### Finding the pressure that gives NiCu (P3m1) the wanted volume per atom

At which pressure does the volume per atom of NiCu (P3m1) reach 10.355 Å³, within 0.020 Å³? We answer this with LDA calculations in CP2K 2026.2. We pick the answer from 0, 2, 4 and 8 GPa, because those are the only settings we can run.

We begin with 0 GPa, which gives 10.552 Å³. With the value too high, we turn to 4 GPa, because pressure lowers the volume per atom. This run gives 10.366 Å³. That is within the tolerance, so no further runs are needed.